## Searching crystals that contain ruthenium for a target density

Which of 10 crystals that contain ruthenium reaches a density of 7.53 g/cm³, within 0.20 g/cm³? We answer by computing candidates in turn with PBEsol in VASP 6.6.1. We list the candidates together with their known mean atomic masses.

```
candidate   structure  mean atomic mass (u)
Al7CuRu8       I4/mmm                 66.31
Ni3PtRu4       P4/mmm                 96.93
Ti2PdRuGe4         Pm                 74.22
Al2NiRu          P2_1                 53.43
Al6CoNiRu        P3m1                 42.29
Ru3Si2          P-3m1                 71.88
Al4Co2RhRu       Pmm2                 53.72
CoRu2            Fmmm                 87.02
Al5Ru3Mo3          Cm                 66.00
Ru3PbO8          C2/m                 53.20
```

Previous results on crystals that contain ruthenium indicate that the density is mostly higher where the mean atomic mass is higher. The search relies on this trend. Our first candidate, Ru3Si2, yields 8.69 g/cm³. The value lies above the target, so we move to a lower mean atomic mass. Al5Ru3Mo3 has 66.00 u and gives 7.56 g/cm³. This crystal is therefore the one sought, and the search ends.